### Finding a crystal with the right ionisation energy among single layers

Here there are 8 single layers, and the goal is the one whose ionisation energy comes to 5.93 eV, within 0.10 eV. Each candidate is calculated separately with optB88-vdW, using Quantum ESPRESSO. All crystal structures had been relaxed with PBEsol before these calculations were run. From earlier calculations we already know the band gap of each candidate, which is listed here:

\begin{tabular}{lr}
\hline
candidate & band gap (eV) \\
\hline
Bi2Se3 & 0.934 \\
PtSe2 & 1.385 \\
SnSeO4 & 3.432 \\
Bi2Te3 & 1.043 \\
SnSO4 & 4.431 \\
Bi2S3 & 1.139 \\
PtS2 & 1.806 \\
Sb2Te3 & 0.771 \\
\hline
\end{tabular}

Among earlier results for single layers, those with a larger band gap mostly have a higher ionisation energy, so that is what guides the choice here.

First up is SnSeO4, which gives 8.15 eV. We're above the target, so we pick Sb2Te3, whose band gap of 0.771 eV is smaller. That gives 5.23 eV. A straight line through the last two results puts the target at a band gap of about 1.409 eV. Among the candidates left, PtSe2 comes nearest with 1.385 eV, and it gives 5.95 eV. With that result, close to 5.93 eV, this crystal is the one the search was looking for.